At which biaxial strain in the (10-10) plane does the mean nearest-neighbour distance of Al4GaSb3P2 (R3m) reach 2.476 Å, within 0.002 Å? I answer this with PET-MAD-S 1.6 calculations in UPET 0.3.1. For this exercise, runs are possible at -2.25, -1.5, -0.75 and 0 % only.

At -2.25 %, the first result is 2.473 Å. The value so far is too low. Since stretching a crystal usually moves its atoms apart, I know which side to search on, and I try -1.5 % next. It gives 2.482 Å. The search ends without a match. The target of 2.476 Å lies between the results for -2.25 % and -1.5 %, which are neighbours, yet both miss the tolerance. I report -2.25 % as the closest, with 2.473 Å. Interpolating linearly between the two gives about -2.00 %.